Task: among 10 crystals that contain lanthanum, find one with a formation energy of -0.4570 eV/atom, within 0.1000 eV/atom. Each candidate is calculated separately with r2SCAN in the unnamed code.

Earlier calculations give the mean nearest-neighbour distance of each candidate, listed in the table below.

```
candidate    structure  mean nearest-neighbour distance (Å)
LaHS            P4/nmm                               2.6555
LaScTa2O8           Cm                               1.9766
LaI2          fluorite                               3.3995
La4Sn3PbO4        I4mm                               2.6337
LaTiO3          I4/mcm                               2.1017
LaAg2           P6/mmm                               2.9593
LaZnAuBi2         P3m1                               2.8472
LiLaNb2O7        I-4m2                               2.0119
La4Zr3HfO14       R-3m                               2.1644
La4ZrHf3O14       R-3m                               2.1576
```

To pick the next candidate, we use a trend seen in earlier results for crystals that contain lanthanum: a larger mean nearest-neighbour distance mostly comes with a higher formation energy. First, LaHS is calculated, giving -1.8093 eV/atom. Since the result is too low, we pick a crystal with a larger mean nearest-neighbour distance, namely LaAg2 (2.9593 Å), and get -0.2936 eV/atom. A straight line through the last two results puts the target at a mean nearest-neighbour distance of about 2.9265 Å. Among the candidates left, LaZnAuBi2 comes nearest (2.8472 Å), and it gives -0.5238 eV/atom. Since the result lies within the tolerance, the search is over and this crystal is the one sought.